The problem is to find which of 12 crystals that contain indium has a formation energy of -0.769 eV/atom, within 0.070 eV/atom. The formation energy is calculated with MACE-MPA-0+D3(BJ) in MACE 0.3.16, for one candidate at a time.

The table below gives the mean atomic mass of every candidate, which is known beforehand.

| candidate | structure | mean atomic mass (u) |
|---|---|---|
| Ga9In3Te2SeS9 | P31m | 66.44 |
| In3SbAs2 | Cmc2_1 | 102.68 |
| BaNaIn3P4 | P-43m | 69.85 |
| GaIn3O6 | R3 | 51.02 |
| Sc2GaInO6 | P-3m1 | 37.04 |
| In3AsP2 | P3m1 | 80.22 |
| Al2Ga9InSe3S9 | P31m | 55.07 |
| YIn4N5 | Immm | 61.82 |
| GaInSe2 | Cm | 85.62 |
| GaInTeS | Pmn2_1 | 86.05 |
| In2Ag3BiO6 | C2/m | 71.52 |
| InP | wurtzite | 72.90 |

The choice is guided by a tendency seen in earlier results for crystals that contain indium: a higher mean atomic mass mostly goes with a higher formation energy.

For Sc2GaInO6, the first candidate, the formation energy is found to be -2.703 eV/atom.

As the result is too low, we proceed to In3AsP2, whose mean atomic mass of 80.22 u is higher. The calculation gives -0.177 eV/atom.

A straight line through the last two results puts the target at a mean atomic mass of about 70.10 u. Of the remaining candidates, BaNaIn3P4 comes nearest (69.85 u), and it gives -0.200 eV/atom.

This is too high, so a crystal with a lower mean atomic mass is taken next: Al2Ga9InSe3S9, with a mean atomic mass of 55.07 u. It gives -0.721 eV/atom.

The result matches the target of -0.769 eV/atom within the tolerance, so this is the crystal we were looking for.